One at a time, 11 crystals of space group I-4 are calculated with LAK in VASP 6.6.1 until one gives a band gap of 3.3 eV within 0.1 eV. Geometry relaxation had been carried out with r2SCAN before these calculations. Each candidate's mean atomic mass, available beforehand, is tabulated below.

| candidate | mean atomic mass (u) |
|---|---|
| InAu2BSe4 | 104 |
| KLaZrTiO6 | 41 |
| BaSrHfSnO6 | 62 |
| Cd4HgTe5 | 129 |
| InTlAg2S4 | 83 |
| ZnCu2GeTe4 | 97 |
| ScAlCdTe4 | 99 |
| Ga4As2PN | 59 |
| KGa2AuTe4 | 111 |
| ScBiO4 | 53 |
| YAlIn2N4 | 50 |

Earlier results for crystals of space group I-4 indicate that those with a higher mean atomic mass mostly have a smaller band gap, which is used to guide the search.

We begin with ScBiO4, obtaining 2.8 eV. Next is KLaZrTiO6, whose mean atomic mass of 41 u is lower. Its result is 3.3 eV. The result matches the target of 3.3 eV, so this crystal is the one sought.